**Finding the strain along [110] under uniaxial stress that gives CdGeAs2 (I-42d) a chosen density**

At which strain along [110] under uniaxial stress does the density of CdGeAs2 (I-42d) come to 5.54 g/cm³, within 0.01 g/cm³? We answer this with PBEsol calculations in the unnamed code. Only the following settings can be computed: -3, -1.5, 0, +1.5 and +3 %.

At 0 %, the first run yields 5.57 g/cm³.

The value so far is too high. We know that stretching a crystal usually lowers its density. The next setting is therefore +1.5 %. It gives 5.54 g/cm³.

That lies within the tolerance. The search took two runs.